# Search among crystals that contain antimony for a given Young's modulus

Among 11 crystals that contain antimony, which one reaches a Young's modulus of 92 GPa within 5 GPa? MACE-MPA-0 calculations in MACE test one candidate at a time. From earlier calculations, the candidates have the following values of formation energy:

```
candidate      structure  formation energy (eV/atom)
EuPdSb          P6_3/mmc                      −0.950
Na2NbSbO6         P4/mmm                      −2.110
Al2In2Sb3N          Cmm2                      −0.106
Sr6Li2SbAsO12        R-3                      −2.509
AlIn2SbAs2         I-4m2                      −0.239
BiSb                 R3m                      −0.010
Al2Ga2GeSb2Te         C2                      −0.162
Al5Sb2AsP2            C2                      −0.383
NbSbO5                Cc                      −2.079
GaSb            wurtzite                      −0.166
Al6Sb2As3P            Cm                      −0.377
```

Earlier results for crystals that contain antimony show that those with a higher formation energy mostly have a lower Young's modulus. This guides the choice among the candidates. Starting with Na2NbSbO6, the result is 252 GPa. Since the value lies above the target, BiSb is chosen next for its higher formation energy of −0.010 eV/atom. It yields 33 GPa. A straight line through the last two results puts the target at a formation energy of about −0.576 eV/atom. Of the crystals left, Al5Sb2AsP2 comes nearest (−0.383 eV/atom) and gives 89 GPa. The result lies within the tolerance, so this crystal is the one sought. The search took three runs.